The task is to find the pressure that puts the density of Ba2CuI2Cl4 (I4/mmm) at 4.00 g/cm³, with a tolerance of 0.03 g/cm³. We calculate with PET-OMat-S, using UPET. The available settings are 0, 1, 2, 3 and 4 GPa. There are no runs at any other setting.

The first calculation, at 0 GPa, yields 3.85 g/cm³.

The value so far is too low. Since pressure raises the density, the next setting to try is 1 GPa, on the side that this points to. It gives 4.00 g/cm³.

That is close enough to 4.00 g/cm³, within the tolerance, so the search ends after two runs.